# Finding the biaxial strain in the (001) plane that gives SiO2 (rutile) a chosen elastic constant C12

The goal is the biaxial strain in the (001) plane at which SiO2 (rutile) has an elastic constant C12 of 110.31 GPa, to within 4.00 GPa. Each run uses PBEsol in Quantum ESPRESSO. The available settings are 0, +0.8, +1.6 and +2.4 %. No others can be computed.

A first calculation at 0 % gives 197.00 GPa. The value from the first run is too high. That run used an extreme setting, so every remaining setting lies on one side. We try +0.8 % next and get 166.25 GPa. Assuming a straight line through the last two runs, the target falls at about +2.26 %. The nearest setting, +2.4 %, gives 108.49 GPa. That is within the tolerance, so no further run is needed. Total: three runs.

The table lists all runs in the order they were made.

```
strain (%),C12 (GPa)
0,197.00
0.8,166.25
2.4,108.49
```